# Searching crystals that contain nitrogen for a target minimum direct gap

This protocol describes a search through 8 crystals that contain nitrogen for a minimum direct gap of 9.87 eV, within 0.10 eV. The candidates are calculated one by one with GPAW 26.7.0 at the MS2 level.

Earlier calculations already give the volume per atom for every candidate. These values are collected in the following table.

```
candidate    structure  volume per atom (Å³)
BN         zinc blende                 5.838
GaN        zinc blende                11.848
ScInN2          P4/mmm                11.996
ScIn3N4          P-43m                15.247
AlN        zinc blende                10.490
Al4CN2O          I-42m                10.853
CuBiNF            P3m1                16.521
ScAl2InN4         P4mm                10.319
```

Among crystals that contain nitrogen, a larger volume per atom mostly goes with a smaller minimum direct gap, as earlier results show. We use this to choose which candidate to calculate. For CuBiNF, the first candidate, the minimum direct gap is 0.78 eV. Too low. The next candidate should have a smaller volume per atom, so we take BN, whose volume per atom is 5.838 Å³. Result: 9.83 eV. That meets the target of 9.87 eV, so the search stops with this crystal.